### Search over pressure for a target volume per atom of HfO2 (fluorite)

For HfO2 (fluorite), the pressure is sought at which the volume per atom equals 10.901 Å³ to within 0.020 Å³. The runs were made in SevenNet 0.13.0 with SevenNet-0. The choice of setting is confined to 0, 4, 8 and 12 GPa, as runs cannot be performed anywhere else.

A first run was made at 8 GPa, giving 10.552 Å³. The result so far is too low. Given that pressure lowers the volume per atom, the appropriate next setting is 4 GPa, and the value obtained with it is 10.715 Å³. According to a straight line through the last two points, the target lies at about -0.6 GPa. A run at the nearest setting, 0 GPa, yielded 10.891 Å³. As the target is reached within the tolerance, the search is stopped. Three runs were made in all.